# Search of crystals that contain palladium by Fermi velocity

Among 14 crystals that contain palladium, which one has a Fermi velocity of 3.9 ×10⁵ m/s, within 0.2 ×10⁵ m/s? Calculations with PBE in FLEUR MaX-R8.1 check one candidate at a time. Before these calculations, the structures were relaxed with LDA.

Each candidate's mean atomic mass is known in advance. It is given below.

```
candidate          mean atomic mass (u)
MnPd (CsCl type)                  80.68
InCoCuPd (F-43m)                  85.93
AuHgPd2 (Heusler)                152.60
Pd3Sn (P-6m2)                    109.49
Ni3Pd (Pmm2)                      70.62
Co2Pd (CdI2 type)                 74.76
ZnPd (R-3m)                       85.90
CdNiPd2 (Pmm2)                    95.99
ZnNiPd2 (Pmm2)                    84.23
Co3Pd (Pmm2)                      70.80
FePd (P4/mmm)                     81.13
AuPd (R-3m)                      151.69
PdSb (NiAs type)                 114.09
HgPd (P4/mmm)                    153.50
```

We choose by mean atomic mass. For crystals that contain palladium, a higher mean atomic mass has mostly gone with a higher Fermi velocity.

The calculation for ZnPd comes first. It gives a Fermi velocity of 8.2 ×10⁵ m/s.

Above the target. The next candidate, Ni3Pd, has a lower mean atomic mass of 70.62 u. It gives 1.8 ×10⁵ m/s.

Linear estimate for the mean atomic mass: about 75.63 u. Nearest remaining candidate: Co2Pd, with 74.76 u. Result: 4.0 ×10⁵ m/s.

This crystal matches the target. The search ends.